The question is at which pressure the change in volume per atom of Zr2HfTiO8 (P-42m) reaches -1.06 %, within 0.10 %. We answer it with PBEsol calculations in GPAW 26.7.0. For this question, the choice is limited to 2.5, 5, 7.5 and 10 GPa, since those are the only settings at which runs are possible.

Starting at 5 GPa, we obtain -2.05 %.

This falls short of the target, but the direction of change is not yet known. A run at 10 GPa gives -3.91 %.

The last two runs suggest, by a straight line, a setting of about 2.3 GPa. At 2.5 GPa, the closest available, the result is -1.04 %.

That meets the target within the tolerance, which ends the search after three runs.